## Selecting from crystals that contain sulfur by band gap

We have 15 crystals that contain sulfur and want one with a band gap of 0.506 eV, allowing 0.060 eV. Calculations with PBEsol in GPAW 26.7.0 are made for one candidate at a time. The atomic positions and cell shapes come from an earlier relaxation with r2SCAN. Before any calculation, we already know the mean atomic mass of each candidate, as listed below.

| candidate | structure | mean atomic mass (u) |
|---|---|---|
| Ag2GeS3 | Imm2 | 64 |
| ZnS | P3m1 | 49 |
| ReSnTe2S2 | Imm2 | 104 |
| LiNbS3 | R3c | 39 |
| Ba2Au2CS | P-6m2 | 119 |
| BeAu2SnS4 | I-4 | 81 |
| TaTlS3 | Pnma | 96 |
| ScCuS2 | P3m1 | 43 |
| ZnCdSeS | Pmm2 | 72 |
| CsFeS2 | Immm | 63 |
| Sn2TeS | P4/mmm | 99 |
| Mg5PbTeSe4S | Cm | 67 |
| ZnCd3S4 | I-42m | 66 |
| AgSbSeS | R3m | 85 |
| TiSnS4 | P222_1 | 49 |

Earlier results for crystals that contain sulfur show that those with a higher mean atomic mass mostly have a smaller band gap. We use this to guide the choice.

1. The search opens with ScCuS2. Its band gap is 0.798 eV.
2. Since we are above the target, we choose a crystal with a higher mean atomic mass. ZnS, at 49 u, gives 2.015 eV.
3. For ZnS, the result went the wrong way despite the rule of thumb. Clearly the mean atomic mass does not decide everything, and the search goes on. Since we are above the target, we choose a crystal with a higher mean atomic mass. ReSnTe2S2, at 104 u, gives 0.000 eV.
4. A straight line through the last two results puts the target at a mean atomic mass of about 90 u. Among the crystals left, AgSbSeS comes nearest, with 85 u, and it gives 0.793 eV.
5. A linear estimate from the last two results points to a mean atomic mass of about 92 u. Of those left, TaTlS3 is nearest at 96 u. It gives 0.478 eV.

The search is finished, since this crystal comes close enough to 0.506 eV. It took five runs.